## Setting the mean nearest-neighbour distance of Li5TaO5 (C2/m) through the strain along [100] under uniaxial stress

The task was to find, by calculation with PBE in ABINIT 10.8.3, the strain along [100] under uniaxial stress at which Li5TaO5 (C2/m) has a mean nearest-neighbour distance of 1.979 Å within 0.001 Å. Keep in mind that we can run it at -0.75, 0, +0.75 and +1.5 %, and at no other setting.

The first run was at 0 %, with a result of 1.975 Å.

Up to now the value is too low. It is known that stretching a crystal usually moves its atoms apart. Following that, the search moves on to +0.75 %, where the result is 1.978 Å.

That meets the target within the tolerance, so there was no need to go further. In all, the search used two runs.